The lattice parameter a of In2CoAu (Cmmm) depends on the share of Co replaced by Cu. We look for the share of Co replaced by Cu at which it equals 5.542 Å, within 0.009 Å. All runs use PBE in VASP 6.6.1. Only the settings 0, 33.3, 66.7 and 100 % are available for the calculations.

We begin at 100 %. The result is 5.725 Å. The first setting lies at the end of the range. Its value is too high. So the search continues on the one side that is left, with 33.3 %. This gives 5.608 Å. The direction is correct. The step was too small, so we try 0 %. This gives 5.543 Å. This is within the tolerance. The search ends here.